The aim of this series is to determine at which biaxial strain in the (001) plane the density of states near the Fermi level of SrLaCuO4 (I4mm) reaches 0.29 states/eV per atom, within 0.01 states/eV per atom. Calculations with PBEsol in VASP 6.6.1 are used to answer this. Only the settings -3, -1.5, 0, +1.5 and +3 % are open to calculation in the present work.

The initial run was made at 0 % and produced 0.26 states/eV per atom.

The result lies below the target. Since one run alone does not indicate the direction of change, a further calculation was performed at -1.5 %. It gave 0.29 states/eV per atom.

This lies within the tolerance of the target, and the search is concluded after two runs.